The pressure at which KAlTeS (Pmm2) reaches a given density

To find the pressure at which KAlTeS (Pmm2) has a density of 3.198 g/cm³ (within 0.020 g/cm³), calculations were run with PBE+D4 using CP2K. The data set contains runs for 0, 1.5, 3 and 4.5 GPa, and for no other settings.

A first run is made at 0 GPa. It gives 2.955 g/cm³.

Because pressure raises the density, a value that is too low tells us which side to search next. The next setting is 3 GPa, with a result of 3.202 g/cm³.

That lies close enough to the target of 3.198 g/cm³, so no further runs are needed.

An interpolation between the runs puts the setting for exactly 3.198 g/cm³ at about 2.95 GPa.